Finding the strain along [110] under uniaxial stress that gives Bi2TeO2 (I4/mmm) the wanted volume per atom

To find at which strain along [110] under uniaxial stress the volume per atom of Bi2TeO2 (I4/mmm) comes to 20.43 Å³, within 0.01 Å³, we ran calculations with r2SCAN in VASP. Only the settings -0.5, 0, +0.5 and +1 % can be used for the calculations.

The search begins at 0 %. The result is 20.39 Å³. The value so far is too low. Since stretching a crystal usually gives it more volume, the next run moves to +1 %, which gives 20.48 Å³. From the last two runs, a linear estimate places the target near +0.44 %. The run at +0.5 %, the nearest available setting, gives 20.43 Å³. This is within the tolerance, so the search ends here after three runs.